At what biaxial strain in the (0001) plane does the mean nearest-neighbour distance of CsCuBr3 (P6_3/mmc) come to 2.8033 Å, within 0.0010 Å? Calculations with PBEsol in VASP will settle this. The calculations are limited to a fixed set of settings, namely 0, +1.2, +2.4 and +3.6 %, and no values in between are available.

We begin at 0 % and obtain 2.7838 Å. The value so far is too low. Since stretching a crystal usually moves its atoms apart, the next setting should lie on the side this indicates, and so we take +2.4 %, which gives 2.8032 Å. This result is within the tolerance, so the search is finished.